## Looking for a target band gap among crystals that contain rubidium

The goal: among 9 crystals that contain rubidium, find a band gap of 2.839 eV. Within 0.100 eV is fine. The band gap comes from mBJ, run in VASP, candidate by candidate. We didn't relax the structures in this step. They'd been relaxed with PBEsol before. First, the mean atomic mass. We already have it for all of them:

\begin{tabular}{lrr}
\hline
candidate & structure & mean atomic mass (u) \\
\hline
RbTlAu2O4 & Amm2 & 93.5 \\
Rb3KHg2O4 & Amm2 & 76.1 \\
RbLaSn2O6 & I-42m & 55.8 \\
CsRbPtI6 & F-43m & 130.5 \\
Rb2PtC2 & P-3m1 & 78.0 \\
RbAuO2 & Cmcm & 78.6 \\
Rb2HgSnTe4 & I-42m & 125.1 \\
RbScS2 & R-3m & 48.6 \\
Rb2HgO2 & I4/mmm & 80.7 \\
\hline
\end{tabular}

Here is a useful trend. Among crystals that contain rubidium, when the mean atomic mass is higher, the band gap is mostly smaller. Earlier results show this. We follow it. Let's begin with RbTlAu2O4. We get 2.269 eV. That's below the target. We go for a lower mean atomic mass: RbAuO2, with 78.6 u. Result: 2.809 eV. That is within the tolerance of the target. So we have found it, after two runs.